Among 17 crystals that contain lithium, one was sought whose minimum optical phonon frequency came to 134.6 cm⁻¹, to within 10.0 cm⁻¹. The candidates were calculated one by one with PBEsol, using Quantum ESPRESSO. For each candidate, the bulk modulus was available from previous calculations, as the table shows.

| candidate | bulk modulus (GPa) |
|---|---|
| LiTaSe2 (P6_3/mmc) | 76.4 |
| Na3LiI4 (P-43m) | 12.4 |
| NaLiAl2O4 (C2/m) | 145.9 |
| LiHF2 (R-3m) | 50.7 |
| LiPd2Ge (Heusler) | 143.3 |
| Li2MgPb (Heusler) | 32.3 |
| LiBO2 (I-42d) | 164.8 |
| Li2VSbO6 (R-3) | 156.5 |
| LiGa3 (Cu3Au type) | 56.3 |
| Li5BrCl4 (Immm) | 33.6 |
| LiMg (WC type) | 25.5 |
| LiF (wurtzite) | 54.5 |
| LiPN2 (I-42d) | 138.0 |
| LiCoO2 (R-3m) | 159.6 |
| LiZnSb (half-Heusler) | 48.7 |
| LiAl (Fd-3m) | 49.8 |
| NaLiCl2 (P4/mmm) | 29.6 |

The selection was guided by earlier results for crystals that contain lithium, in which the minimum optical phonon frequency was mostly higher where the bulk modulus was higher.

The first crystal calculated was LiGa3. Its minimum optical phonon frequency came out at 96.4 cm⁻¹. As the value was below the target, LiTaSe2 was calculated next, having a higher bulk modulus, 76.4 GPa. It gave 40.0 cm⁻¹. The calculation for LiTaSe2 went against the rule of thumb and led away from the target. Evidently more than the bulk modulus mattered. The search went on. As the value was below the target, LiPd2Ge was calculated next, having a higher bulk modulus, 143.3 GPa. It gave 131.8 cm⁻¹. It was thus the crystal that had been looked for, with a result matching the target of 134.6 cm⁻¹.